We want the share of W replaced by Ta that brings the formation energy of WSiGe (Cm) to -0.25 eV/atom. A deviation of up to 0.01 eV/atom is accepted. The runs use r2SCAN, in the unnamed code. We can only run the calculations at 0, 25, 50, 75 and 100 %.

The first run is at 0 %. It gives -0.07 eV/atom. Starting at an extreme setting gave a value that was too high. Only one direction is now open. The next run uses 25 % and returns -0.12 eV/atom. A linear estimate from the last two points puts the target near 90 %. We run at 100 %, the closest setting on offer, and get -0.24 eV/atom. This meets the target of -0.25 eV/atom. We stop here.